The aim is to identify which of 10 films with (001) faces has an ionisation energy of 6.491 eV within 0.100 eV. Candidates are calculated one after another with LDA in Quantum ESPRESSO. The crystal structures used here had been relaxed beforehand with PBEsol.

Values of band gap from earlier calculations are given for each candidate in the following table.

\begin{tabular}{lrrr}
\hline
candidate & crystal structure & film & band gap (eV) \\
\hline
NaAsBrF5(001) & – & 8 Å, Br at the surface & 2.736 \\
NbNO(001) & P2\_1/c & 7.6 Å & 1.603 \\
MgSiO3(001) & C2/c & 9.8 Å & 3.006 \\
Cu2S(001) & – & 8 Å, Cu at the surface & 0.944 \\
TiO2(001) & I4\_1/amd & 12.0 Å & 1.357 \\
SnTe(001) & rock salt & 9.4 Å & 0.171 \\
SnF2(001) & P4\_12\_12 & 12.4 Å & 3.411 \\
NaBr(001) & rock salt & 11.9 Å & 4.019 \\
Sn2PbTe3(001) & – & 10 Å, Sn at the surface & 0.297 \\
AgCl(001) & – & 11 Å, Ag at the surface & 0.818 \\
\hline
\end{tabular}

Among films with (001) faces, earlier results show that the ionisation energy is mostly higher where the band gap is larger. The candidates are chosen with this in mind.

The calculation of Cu2S(001) is carried out first and gives 4.984 eV.

The last result falls short of the target. A candidate with a larger band gap is therefore calculated: NaAsBrF5(001) (2.736 eV), which yields 7.585 eV.

From the last two results, a linear estimate points to a band gap of roughly 1.982 eV. Among those left, NbNO(001) is closest with 1.603 eV. It returns 7.162 eV.

The last result exceeds the target. A candidate with a smaller band gap is therefore calculated: TiO2(001) (1.357 eV), which yields 6.520 eV.

This crystal is therefore accepted as the one looked for, and the search is concluded.